The mean nearest-neighbour distance of CoIrSi2 (P2_1) as a function of strain along [001] under uniaxial stress

The aim was to find the strain along [001] under uniaxial stress at which the mean nearest-neighbour distance of CoIrSi2 (P2_1) came to 2.373 Å, within 0.001 Å. The runs used PBE in VASP 6.6.1. Only a fixed set of settings was available for the simulations: -2.4, -1.2, 0, +1.2 and +2.4 %.

Starting at +1.2 %, the calculation returned 2.377 Å. The value so far was too high. Since stretching a crystal usually moves its atoms apart, the next run used 0 %, which gave 2.373 Å. That was close enough to 2.373 Å, and the search ended after two runs.